### In-plane stress of NbGa2Ni9 (P4/mmm) as a function of biaxial strain in the (001) plane

Target: in-plane stress of NbGa2Ni9 (P4/mmm) equal to -2.4 GPa (tolerance 0.5 GPa). Varied: biaxial strain in the (001) plane. Method: PBEsol, GPAW. The permitted settings are -2, -1, +1 and +2 %. No other values can be requested.

The first run, at +2 %, gives 4.4 GPa.

The current value is too high. Since more stretching needs more tensile stress, the next setting is -1 %, which gives -2.7 GPa.

The result matches -2.4 GPa within the tolerance. The search ends after two runs.

An exact value of -2.4 GPa corresponds, by interpolation, to about -0.87 %.